# Searching films with (010) faces for one with a wanted electron affinity

Finding which of the 8 films with (010) faces has an electron affinity of 4.1 eV, within 0.1 eV, meant calculating the candidates one after the other, which I did with PBEsol in SIESTA 5.4.2. The geometries come from an earlier relaxation with LDA, not from these calculations.

The following table gives the band gap of all the candidates, as found in earlier calculations.

```json
[
  {"candidate": "MgZn2S3(010)", "crystal structure": "Cc", "film": "5.7 Å", "band gap (eV)": 2.90},
  {"candidate": "YTaO4(010)", "crystal structure": "P2/c", "film": "16.1 Å", "band gap (eV)": 4.17},
  {"candidate": "Pb2SeS(010)", "crystal structure": "C2/m", "film": "4.2 Å", "band gap (eV)": 1.62},
  {"candidate": "Si2GeN4(010)", "crystal structure": "P2_1/m", "film": "4.4 Å", "band gap (eV)": 0.65},
  {"candidate": "Sc2GeTe3Se(010)", "crystal structure": "Imm2", "film": "5.7 Å", "band gap (eV)": 0.32},
  {"candidate": "LaYSc2O6(010)", "crystal structure": "Cm", "film": "5.1 Å", "band gap (eV)": 3.14},
  {"candidate": "Ge5Te4S(010)", "crystal structure": "Cm", "film": "4.1 Å", "band gap (eV)": 0.53},
  {"candidate": "AlGa4As5(010)", "crystal structure": "Cm", "film": "4.0 Å", "band gap (eV)": 1.66}
]
```

Earlier results for films with (010) faces show that those with a larger band gap mostly have a smaller electron affinity, and I used this to guide the choice.

The search began with Pb2SeS(010), at 3.1 eV. To bring the value up, the next candidate needed a smaller band gap, so I took Ge5Te4S(010) (0.53 eV), which gave 3.9 eV. Since the result was below the target, I moved to Sc2GeTe3Se(010), with a smaller band gap of 0.32 eV, and got 4.1 eV. This is therefore the crystal the search was meant to find, reached after three runs.